Which crystal should we pick? The candidates are 12 crystals of space group R3m. The goal is a band gap of 1.266 eV, within 0.090 eV. We compute the band gap of each candidate separately, with WC in FLEUR. Before these calculations, each structure was relaxed with PBEsol.

The mean atomic mass needs no new calculation. Here are the known values for all candidates.

| candidate | mean atomic mass (u) |
|---|---|
| Al2AsP | 40 |
| AlBiSbAs | 108 |
| Cd2AsI | 107 |
| CaMgSO | 28 |
| CdPbTeS | 120 |
| YGa2InN4 | 50 |
| SrMgSO | 40 |
| Mn2NiCuSb2 | 79 |
| GeSn3Se4 | 93 |
| MgHgS2 | 72 |
| BaMgSO | 52 |
| HgSnTeSe | 131 |

We can use a trend seen in crystals of space group R3m. Those with a higher mean atomic mass mostly have a smaller band gap. Our first calculation is for HgSnTeSe. It gives 0.000 eV. With the result below the target, the search moved to GeSn3Se4, whose mean atomic mass is lower at 93 u, and obtained 0.000 eV. To bring the value up, the next candidate has a lower mean atomic mass: YGa2InN4 (50 u). The result is 0.922 eV. Since the value is too low, a crystal with a lower mean atomic mass is chosen next. This is Al2AsP, with 40 u, and it gives 1.257 eV. So this is the crystal that matches the target of 1.266 eV. The search ends.